### A target maximum atomic spin moment among crystals that contain manganese

Calculations with PBEsol in GPAW 26.7.0 are made one candidate at a time, to find which of 12 crystals that contain manganese has a maximum atomic spin moment of 2.62 μB, within 0.10 μB.

Each candidate's density of states near the Fermi level has been calculated before, and the values are listed below.

| candidate | structure | DOS within 0.2 eV of the Fermi level (states/eV per atom) |
|---|---|---|
| Mn3Ga | Fm-3m | 1.35 |
| MnFe3Co2 | P-3m1 | 0.97 |
| MnAlBi2O6 | R3 | 0.29 |
| MnAl2ReGe2 | P-4m2 | 0.38 |
| Ta2MnFe | P4/mmm | 0.66 |
| MnCo3Ni3Pt | P-4m2 | 1.49 |
| Sr2MnCoO6 | P4/mmm | 0.57 |
| MnAl3N | P4/mmm | 0.50 |
| NbMnB2O6 | R-3 | 0.36 |
| Mn3Ga | Pm-3n | 1.43 |
| MnNiPdPt | Pmmm | 0.95 |
| MnFe5 | P-3m1 | 1.06 |

Among crystals that contain manganese, a higher density of states near the Fermi level has mostly gone together with a smaller maximum atomic spin moment in earlier results, and that pattern guides the search.

A calculation for Sr2MnCoO6 opens the search and yields 2.41 μB. To bring the value up, a crystal with a lower density of states near the Fermi level is chosen: MnAl3N, at 0.50 states/eV per atom. It gives 2.57 μB. This is the crystal the search was looking for, found after two runs.